Searching films that contain titanium for a given density of states near the Fermi level

Here is the search for a density of states near the Fermi level of 0.497 states/eV per atom, within 0.040 states/eV per atom, among 12 films that contain titanium. Each candidate was calculated in turn with PBE in VASP 6.6.1. The table below collects the mean nearest-neighbour distance of the candidates from earlier calculations.

| candidate | crystal structure | film | mean nearest-neighbour distance (Å) |
|---|---|---|---|
| TiIrSi2(010) | Pmc2_1 | 9.3 Å | 2.406 |
| TiNiSi(010) | Pnma | 3.7 Å | 2.352 |
| TiAlRu2(110) | – | 8 Å, Ti at the surface | 2.595 |
| Ti3CN2(100) | P2_1/m | 5.2 Å | 1.935 |
| TiWO4(001) | P2/c | 7.3 Å | 1.901 |
| TiN(110) | rock salt | 13.5 Å | 2.070 |
| TiSi(001) | Pnma | 5.0 Å | 2.472 |
| TiNiSi4(11-20) | R-3m | 3.7 Å | 2.321 |
| TiNbC2(10-10) | R-3m | 3.6 Å | 2.058 |
| TiVBC(110) | – | 8 Å, Ti at the surface | 2.094 |
| Ti3Al2Ga(001) | P2/m | 6.9 Å | 2.771 |
| TiVSi4(010) | Amm2 | 7.0 Å | 2.454 |

To choose, I relied on what earlier results show for films that contain titanium: where the mean nearest-neighbour distance is larger, the density of states near the Fermi level is mostly higher too. TiN(110) came first and gave 0.441 states/eV per atom. Too low, so I picked TiVBC(110), whose mean nearest-neighbour distance of 2.094 Å is larger. Its result was 0.333 states/eV per atom. With TiVBC(110), the value went the wrong way despite the rule of thumb. The mean nearest-neighbour distance evidently isn't the whole story. Since the result was too low, I moved to a crystal with a larger mean nearest-neighbour distance, TiNiSi4(11-20) (2.321 Å), and got 0.515 states/eV per atom. That matches the target of 0.497 states/eV per atom, so the search among the crystals ended here after three runs.